Which of the crystals of space group Amm2 has the band gap I need

This page records a search among 14 crystals of space group Amm2 for a band gap of 5.874 eV (tolerance 0.200 eV). Calculations were done one by one with PBE0@PBE in GPAW. Structure relaxation was done earlier with PBEsol, and I kept those structures here.

For each candidate the mean atomic mass is already known and given here.

| candidate | mean atomic mass (u) |
|---|---|
| Zr3HfSe8 | 90.33 |
| NaNbO3 | 32.78 |
| Li12Au4SO11 | 38.54 |
| CaCdS2O8 | 28.72 |
| MgCdS2O8 | 27.40 |
| RbNbO3 | 45.27 |
| BaSrZr2O6 | 50.34 |
| Zr2InTlO6 | 59.76 |
| Zn3CdTe2S2 | 78.48 |
| TaPb2SbO6 | 81.31 |
| SrCdS2O8 | 32.68 |
| Mg7PbTe2Se6 | 69.15 |
| K5PS4Cl2 | 35.47 |
| Mg3CdO4 | 31.17 |

I chose the next candidate using a trend from earlier results for crystals of space group Amm2: where the mean atomic mass is higher, the band gap is mostly smaller.

First candidate: NaNbO3, with 4.595 eV.

That is too low, so next is a crystal with a lower mean atomic mass: MgCdS2O8, with 27.40 u. It gives 6.516 eV.

From a linear estimate over the last two runs, the mean atomic mass should be about 29.20 u. The closest remaining candidate is CaCdS2O8 at 28.72 u, which gives 6.327 eV.

To bring the value down I chose SrCdS2O8, with a higher mean atomic mass (32.68 u). It gives 5.773 eV.

That is close enough to 5.874 eV, so the search ends with this crystal.